We search 11 crystals that contain fluorine for a minimum direct gap of 6.8 eV, with a tolerance of 0.3 eV. Candidates are calculated one by one using G0W0@PBEsol in VASP. These calculations start from structures relaxed with PBEsol.

Below, the candidates are listed with their known mean atomic mass.

| candidate | structure | mean atomic mass (u) |
|---|---|---|
| NaAgF2 | P4/mmm | 42.21 |
| KMgF3 | cubic perovskite | 24.08 |
| Be3CdF8 | C2/m | 24.29 |
| CaF2 | fluorite | 26.02 |
| BaF2 | fluorite | 58.44 |
| CsKPtF6 | F-43m | 53.45 |
| Cs2InAgF6 | Fm-3m | 60.25 |
| CsMgF3 | cubic perovskite | 42.84 |
| CaClF | P4/nmm | 31.51 |
| SrCa2F6 | I4/mmm | 31.31 |
| ZrHfN2F2 | P-4m2 | 55.95 |

Earlier results for crystals that contain fluorine suggest a rule. Those with a higher mean atomic mass mostly show a smaller minimum direct gap, and this steers the choice. The first candidate is CsMgF3. Its minimum direct gap comes out as 10.6 eV. Since the value is above the target, the next choice is Cs2InAgF6, whose mean atomic mass is higher at 60.25 u. The result is 4.7 eV. The last two results, joined by a straight line, point to a mean atomic mass near 54.05 u. Running CsKPtF6, whose mean atomic mass of 53.45 u is the nearest among those left, gives 6.9 eV. The target is met by CsKPtF6, with 6.9 eV. This took three runs.